Looking among films that contain potassium for one with the wanted surface energy

The question here is which of 12 films that contain potassium has a surface energy of 0.211 J/m², within 0.020 J/m². The surface energy is calculated with MACE-MPA-0 in MACE, one candidate at a time. From earlier calculations, the mean nearest-neighbour distance of each candidate is already known. Here they are:

```
candidate      crystal structure    film  mean nearest-neighbour distance (Å)
KCSN(010)                   Pbcm  16.4 Å                                1.746
KLuF4(11-20)                R-3m   3.9 Å                                2.189
KLaTi2O6(100)              I-42m   8.2 Å                                2.013
KHg2(110)                   Imma   4.5 Å                                3.344
K4ZnP2(11-20)               R-3m  14.1 Å                                2.782
KTi2AlO6(110)               Amm2   4.3 Å                                1.855
CsKSnCl6(110)              F-43m   3.7 Å                                2.678
KLaNb2O6(100)              I-42m  11.3 Å                                2.109
KNaTe(001)                  Pnma   4.6 Å                                3.160
RbKIBr(110)               P4/mmm  10.4 Å                                3.500
KLaC2O6(010)                C2/m   5.0 Å                                1.557
KNiS2(001)                  C2/c   5.1 Å                                2.381
```

Earlier results for films that contain potassium show that those with a larger mean nearest-neighbour distance mostly have a lower surface energy, so I used that to guide the choice.

The first candidate was KTi2AlO6(110), with a surface energy of 0.540 J/m². Since the result is above the target, I moved to a larger mean nearest-neighbour distance and took K4ZnP2(11-20) (2.782 Å), which gave 0.300 J/m². From the two latest results, a straight line suggests a mean nearest-neighbour distance of roughly 3.126 Å. Among the remaining candidates, KNaTe(001) is closest with 3.160 Å. Its result was 0.243 J/m². Drawing a straight line through the last two results, the target should lie near a mean nearest-neighbour distance of 3.372 Å. The closest remaining candidate is KHg2(110) (3.344 Å), which gave 0.220 J/m². That matches the target of 0.211 J/m² within the tolerance, so this is the crystal I was looking for. It took four runs to find it.